## Picking one of the crystals of 5 elements by its formation energy

The target is a formation energy of -2.6638 eV/atom, with a tolerance of 0.1000 eV/atom. There are 14 crystals of 5 elements to choose from. We calculate them one at a time, with r2SCAN in VASP 6.6.1. Before we start, let us look at what is known. Earlier calculations provide the mean nearest-neighbour distance of each candidate. The table lists them.

| candidate | structure | mean nearest-neighbour distance (Å) |
|---|---|---|
| LaScTaNbO8 | P2 | 1.97 |
| KZrTiBiO6 | Cm | 2.01 |
| Zn2CdHg5Se4S4 | Amm2 | 2.49 |
| AlGaIn2As2P2 | Cmm2 | 2.45 |
| Ni2PdPtSiGe3 | Pm | 2.37 |
| Ba4ZrTiSn2O12 | I4/mmm | 2.21 |
| Al2Ga3In2BP8 | Pm | 2.30 |
| KBaZrNbO6 | F-43m | 2.19 |
| Ag2HgSnSe2S2 | Amm2 | 2.51 |
| Ba4Y2ScInSe10 | Cm | 2.83 |
| Cs3KP2O6F2 | Pmn2_1 | 1.94 |
| Co2Cu3IrWMo | Pm | 2.49 |
| HfTiNb2C2N2 | P3m1 | 2.20 |
| Al2GaIn3Sb4As2 | C2 | 2.75 |

Earlier results for crystals of 5 elements show a trend. Those with a larger mean nearest-neighbour distance mostly have a higher formation energy. We use this to guide our choice.

1. The first candidate is Al2GaIn3Sb4As2. Its formation energy comes out as 0.0276 eV/atom.
2. The value lies above the target. The next candidate should have a smaller mean nearest-neighbour distance. HfTiNb2C2N2 has 2.20 Å, and it gives -1.2102 eV/atom.
3. The result is above what we want. We turn to Cs3KP2O6F2, which has a smaller mean nearest-neighbour distance of 1.94 Å. Its calculation gives -2.6364 eV/atom.

This crystal is the one we wanted. The search ends after three runs.